At what strain along [010] under uniaxial stress does the density of AgPtMo2 (Pmm2) reach 13.91 g/cm³, to within 0.01 g/cm³? We answer this with calculations using LDA in VASP. The runs are restricted to -3.6, -2.4, -1.2 and 0 %, and no other settings can be used.

The first run, at 0 %, gives 13.70 g/cm³. Our value is too low. It is known that stretching a crystal usually lowers its density, so the search continues with -1.2 %. This gives 13.78 g/cm³.

From a straight line through the two most recent points, the target lies near -3.2 %. At -3.6 %, the nearest available setting, the result is 13.91 g/cm³. The target of 13.91 g/cm³ is met within the tolerance, and the search ends here.